### Worked exercise: screening point defects in crystals that contain niobium for a given change in volume per atom

We searched among 8 point defects in crystals that contain niobium for one with a change in volume per atom of -1.236 %, within 0.090 %, calculating the change in volume per atom of one candidate at a time with PBE+D3(BJ) in VASP.

Before the search, we gathered the distance to the site's neighbours of each candidate from earlier calculations:

```json
[
  {"candidate": "HfNbS4", "crystal structure": "P-3m1", "defect": "Ta-doped, cell of 24 atoms", "mean distance to neighbours (Å)": 2.4824},
  {"candidate": "Nb4Se3S5", "crystal structure": "P3m1", "defect": "20% Cl", "mean distance to neighbours (Å)": 2.5286},
  {"candidate": "NbMoSe2S2", "crystal structure": "P3m1", "defect": "As-doped, −0.8% biaxial strain in the (0001) plane, cell of 24 atoms", "mean distance to neighbours (Å)": 2.5469},
  {"candidate": "TaNbSeS3", "crystal structure": "P3m1", "defect": "Sc-doped, cell of 24 atoms", "mean distance to neighbours (Å)": 2.5424},
  {"candidate": "ZrHfNbS6", "crystal structure": "Cm", "defect": "8.33% P", "mean distance to neighbours (Å)": 2.5211},
  {"candidate": "TaNbW2Se8", "crystal structure": "Pmm2", "defect": "Bi-doped, cell of 24 atoms", "mean distance to neighbours (Å)": 3.0239},
  {"candidate": "NbW2MoS8", "crystal structure": "Cm", "defect": "12.5% P", "mean distance to neighbours (Å)": 2.4196},
  {"candidate": "TaNbTe2Se2", "crystal structure": "P-6m2", "defect": "11.1% In", "mean distance to neighbours (Å)": 2.7724}
]
```

Earlier data on point defects in crystals that contain niobium showed a larger distance to the site's neighbours mostly paired with a larger change in volume per atom. The next candidate was chosen with this in mind.

The search started with Ta-doped HfNbS4. Its change in volume per atom was 0.127 %.

The last value exceeded the target, so NbW2MoS8 with 12.5% P, with its smaller distance to the site's neighbours of 2.4196 Å, was calculated next, giving -1.302 %.

With the value inside the tolerance around the target of -1.236 %, this crystal was the answer, found after two runs.